Question: at which biaxial strain in the plane normal to [001] does the pressure of Ag (hcp) reach 7.2 GPa, within 0.3 GPa? We answer it with calculations using PBEsol in the unnamed plane-wave code. The available settings are -4.51, -4.38, -3.85 and −1.95 %. There are no runs at any other setting.

At −4.51 %, the result is 9.2 GPa. The value so far is too high. Since stretching a crystal lowers the pressure in it, the next setting to try is −4.38 %, on the side that this points to. It gives 8.8 GPa.

A linear estimate from the last two runs gives about −3.86 %. The closest available setting is −3.85 %, and it gives 7.4 GPa. That meets the target of 7.2 GPa within the tolerance, which ends the search.

The table below repeats each run from the text above, in chronological order.

| strain (%) | pressure (GPa) |
|---|---|
| −4.51 | 9.2 |
| −4.38 | 8.8 |
| −3.85 | 7.4 |